The search concerns Co3Ni (P2/m) and asks which strain along [001] under uniaxial stress brings its density to 9.424 g/cm³, within 0.004 g/cm³. The answer is obtained from PBEsol calculations in VASP. Calculations are available only at 0, +0.5, +1 and +1.5 %.

Initially, a run is made at +1 %. It returns 9.399 g/cm³.

Stretching a crystal usually lowers its density, as is known. As the value so far is too low, the search continues with +0.5 %, which produces 9.426 g/cm³.

The value is thus close enough to the target of 9.424 g/cm³, and the search concludes.